# Picking a crystal by formation energy from among crystals that contain scandium

Which of these 14 crystals that contain scandium has a formation energy of -1.217 eV/atom? We accept anything within 0.100 eV/atom and check candidates one by one with r2SCAN calculations in the unnamed plane-wave code.

The table below lists the volume per atom for each candidate, taken from earlier calculations.

```
candidate   structure  volume per atom (Å³)
ScAlIn4N6        P3m1                14.522
ScTaO4           P2/c                11.644
Sc3Ru2         P6_3/m                19.699
ScAlInN3           Cc                13.210
Sc2AlN3            R3                12.400
Sc3GaN4        I4/mmm                10.965
LaSc2S4Br      P4/mmm                29.510
Sc2GaN3        Cmc2_1                12.649
Sc2Ta2GaAs       F222                18.020
LiSc2Rh       Heusler                17.516
Sc2TaNbO8          C2                10.981
Y3Sc4N7           R3m                12.767
YSc3InN5         I4mm                12.368
YScAlN3          Imm2                11.603
```

For crystals that contain scandium, earlier results suggest that a larger volume per atom mostly goes with a higher formation energy. That tells us which candidate to try. Our first choice is Y3Sc4N7, and we get -2.044 eV/atom. With the value below the target, LiSc2Rh is tried next for its larger volume per atom of 17.516 Å³. The result is -0.572 eV/atom. A straight line through the two latest results crosses the target at a volume per atom of about 15.435 Å³. So we pick ScAlIn4N6, with 14.522 Å³, and get -0.584 eV/atom. The result exceeds the target, so a smaller volume per atom is needed. ScAlInN3 has 13.210 Å³ and gives -1.193 eV/atom. This result is close enough to -1.217 eV/atom, which makes it the crystal we were after.